### Searching among crystals that contain magnesium for a target effective electron mass

This section seeks, among 11 crystals that contain magnesium, one whose effective electron mass is 0.674 mₑ within 0.020 mₑ. Each candidate is calculated in turn with WC in SIESTA 5.4.2. Structural relaxation had already been done with PBE, and the calculations use those structures.

Listed in the following table is the minimum direct gap of each candidate, as obtained in earlier calculations.

| candidate | minimum direct gap (eV) |
|---|---|
| Mg6ZnS7 (R-3m) | 2.27 |
| Mg6ZnSe7 (R-3m) | 1.55 |
| MgCd2Te2Se (P3m1) | 0.79 |
| Mg2HfTiO6 (Fm-3m) | 1.19 |
| MgCd4TeS4 (I-4m2) | 0.67 |
| Li2MgNb2O7 (I4/mmm) | 1.99 |
| Sr2MgB2O6 (C2/m) | 4.48 |
| MgMn2O4 (Fddd) | 1.05 |
| Sr3MgNb2O9 (P-3m1) | 2.87 |
| Mg2ZnCdO4 (Cm) | 1.12 |
| MgZnCd2Se4 (I-4) | 1.12 |

Earlier results for crystals that contain magnesium show that those with a larger minimum direct gap mostly have a larger effective electron mass. This guides the choice among the candidates.

For MgCd4TeS4, the first candidate, the effective electron mass comes out as 0.112 mₑ.

Too low a result points to a larger minimum direct gap, and Sr3MgNb2O9, at 2.87 eV, is calculated next, yielding 0.663 mₑ.

This crystal is therefore the one that was sought.